# Screening of crystals of three elements for a target effective electron mass

Sought: a crystal, out of 14 crystals of three elements, whose effective electron mass is within 0.03 mₑ of 0.17 mₑ. Method: r2SCAN. Program: VASP 6.6.1. One candidate per run.

For each candidate, the minimum direct gap from earlier calculations is as follows.

| candidate | structure | minimum direct gap (eV) |
|---|---|---|
| Pb2TeSe | P4/mmm | 0.4 |
| Ca2AuN | Heusler | 0.8 |
| K5NaS3 | P-62m | 1.9 |
| Be4Te3Se | P-43m | 2.4 |
| Cs3AgS | P6_3/mmc | 2.0 |
| VFeP | half-Heusler | 1.3 |
| NaInTe2 | I4/mcm | 1.2 |
| Tl3AsS3 | R3m | 1.4 |
| RbPbBr3 | Pnma | 3.3 |
| Zr3HfO8 | Pmm2 | 4.8 |
| ZrSiO4 | F-43m | 5.4 |
| Zr3HfO8 | P-42m | 4.8 |
| Ca3WO6 | R-3 | 3.8 |
| Na2Zn2O3 | P4_32_12 | 1.8 |

The selection uses a trend seen in earlier results for crystals of three elements: a larger minimum direct gap mostly comes with a larger effective electron mass.

The search begins with Zr3HfO8 (Pmm2), for which the calculated effective electron mass is 0.86 mₑ.

Since the result exceeds the target, the search turns to Cs3AgS, whose minimum direct gap is smaller, at 2.0 eV. Its result is 0.57 mₑ.

Above target, so the next choice is Ca2AuN, with a smaller minimum direct gap of 0.8 eV. It yields 0.17 mₑ.

With a deviation from 0.17 mₑ inside the tolerance, this crystal is the one sought.